Here the goal is a lattice parameter a of 6.0839 Å for InAs (zinc blende), to within 0.0060 Å, by adjusting the share of As replaced by P. I did the calculations with GFN1-xTB in tblite 0.8.0. The only settings I can do runs at are 0, 25, 50, 75 and 100 %.

I started at 25 % and got 6.0496 Å. This is below the target, but one run isn't enough to know where to go, so the second run was at 75 %, giving 5.9940 Å.

That step went the wrong way, so I tried 0 %, on the other side. It gives 6.0862 Å. Since this is within the tolerance, I ended the search here.